## Finding the pressure at which Ga (Cmce) has the desired density

Calculations with PBE, run in VASP, are used to find the pressure that gives Ga (Cmce) a density of 6.11 g/cm³ within 0.04 g/cm³. Only the settings 0, 2, 4 and 8 GPa are available for runs.

The initial run at 0 GPa gives a value of 5.70 g/cm³.

As pressure raises the density, and the present result is too low, the setting 4 GPa lies on the appropriate side. Its run gives 6.11 g/cm³.

The target is 6.11 g/cm³, and this result falls within the tolerance. The search ends after two runs.